Which of 13 crystals of space group R3 that contain oxygen has a band gap of 2.62 eV within 0.20 eV? Candidates are calculated one at a time with PBEsol+D3(BJ) in GPAW 26.7.0. The geometries used here come from an earlier relaxation with PBE. The mean atomic mass of each candidate is already known and is listed below.

| candidate | mean atomic mass (u) |
|---|---|
| Ba3Mg2ZnB3O9F3 | 36 |
| Ba3Mg2HgB3O9F3 | 43 |
| AlIn3O6 | 47 |
| MgZnSi2O6 | 24 |
| AlGa3O6 | 33 |
| MgZnSiGeO6 | 29 |
| ZnCuSn2O6 | 46 |
| Ba3Mg2CdB3O9F3 | 38 |
| ZnCuPb2O6 | 64 |
| MgZnGe2O6 | 33 |
| GaIn3O6 | 51 |
| Ba3CaMg2B3O9F3 | 35 |
| AlGaO3 | 29 |

For crystals of space group R3 that contain oxygen, earlier results show that those with a higher mean atomic mass mostly have a smaller band gap. The next candidate is chosen on this basis.

Starting with GaIn3O6, the calculated band gap is 1.12 eV. The last value is too low. Moving to a lower mean atomic mass, the next candidate is Ba3Mg2CdB3O9F3, with 38 u. It gives 3.41 eV. A straight line through the last two results places the target at a mean atomic mass of about 42 u. Of the remaining candidates, Ba3Mg2HgB3O9F3 is nearest, at 43 u, and gives 2.71 eV. The target of 2.62 eV is met by this crystal, and the search stops here.